**Ti5Se4 (I4/m): the biaxial strain in the (001) plane required for a prescribed strain normal to the plane**

For Ti5Se4 (I4/m), we searched for the biaxial strain in the (001) plane yielding a strain normal to the plane of 0.812 % within 0.080 %, with each run calculated at the PET-MAD-S 1.6 level in UPET. Runs can be carried out only at -1.5, -0.75, +0.75 and +1.5 %, with no intermediate settings.

The search starts at +1.5 % with a result of −0.758 %. It is known that a crystal that is stretched in a plane usually gets thinner across it. As the value reached so far is too low, the search moves to the side this points to, where −0.75 % gives 0.407 %. From a straight line through the last two points, the target should lie at roughly −1.53 %. The run at −1.5 %, the nearest setting available, yields 0.838 %. With this result inside the tolerance, the search stops, having taken three runs in total.